Using FLEUR with PBE, a series of runs is made to locate the thickness of a film with (111) faces at which the density of states near the Fermi level of Zr (fcc) matches 1.684 states/eV per atom to within 0.030 states/eV per atom. The geometries used here are not relaxed with the same method as the properties. They come from an earlier relaxation with PBEsol. Calculations can be run only at the following settings: 5.1, 7.7, 10.3 and 12.9 Å.

A first calculation at 5.1 Å returns 1.916 states/eV per atom. The first run was made at one end of the range of settings, and its value came out too high. Only settings on one side of it therefore remain, so 10.3 Å was run next, giving 1.582 states/eV per atom.

The runs at 5.1 Å and 10.3 Å now bracket the target. A run at the intermediate setting 7.7 Å gives 1.683 states/eV per atom. That lies within tolerance of the target of 1.684 states/eV per atom, and the search stops after three runs.